Screening crystals of space group Cm by effective electron mass

Here the task is to find, among 13 crystals of space group Cm, a crystal with an effective electron mass of 0.18 mₑ, within 0.01 mₑ. The effective electron mass is calculated in Quantum ESPRESSO 7.5 with PBE, candidate by candidate. Previous calculations provide the band gap for all candidates.

```
candidate   band gap (eV)
AlGa3Se6              0.7
MgZn5O6               1.1
ScInO3                2.3
Ge6SnTe6Se            0.4
AlGaIn2Se6            0.5
Zn2GaIn3O8            0.8
Be3HgS4               1.8
HfZn2SnO6             1.7
B4PN3                 0.8
ScAlIn2N4             1.2
ZrHfGe2O8             2.8
Y2In3BN6              0.4
GaInS3                0.9
```

The choice of candidates rests on earlier results for crystals of space group Cm: in these, a larger band gap usually comes with a larger effective electron mass.

The calculation for the first candidate, ScAlIn2N4, yields 0.20 mₑ. The result is too high. The next candidate therefore has a smaller band gap: MgZn5O6, at 1.1 eV, which gives 0.19 mₑ. This crystal is therefore the one sought, and the search ends.